Using LDA in VASP, I searched for the share of Br replaced by I at which Ca4SiBr4 (P-43m) has a lattice parameter a of 7.022 Å, with a tolerance of 0.020 Å. It should be said that runs could only be carried out at 0, 25, 50, 75 and 100 %, and no intermediate settings were considered.

Starting at 25 % gives a value of 6.810 Å. As the value is too low and the right direction is not yet known, the next run was at 75 %. It gives 6.979 Å.

Since the last step did not go far enough, the next run was at 100 %, further on. The result is 7.100 Å. None of the available settings met the tolerance. The target, 7.022 Å, lies between the results for 75 % and 100 %, two neighbouring settings, and 75 % comes closest with 6.979 Å. Drawing a straight line between the two results gives an estimate of about 84 % for the target.